Calculations with PBEsol in VASP are used to locate the biaxial strain in the (11-20) plane at which the in-plane stress of HfTi2N3 (P-3m1) equals 4.41 GPa to within 0.90 GPa. Runs are available only at -1.6, -0.8, +0.8 and +1.6 %.

The search starts at -0.8 %, where the value is -4.88 GPa. The current value is too low, and more stretching needs more tensile stress. This points to +0.8 % as the next setting. It gives 4.59 GPa.

This meets the target of 4.41 GPa within the allowed deviation. No further runs are needed. The exact target of 4.41 GPa would lie near +0.770 %, judging by interpolation between runs.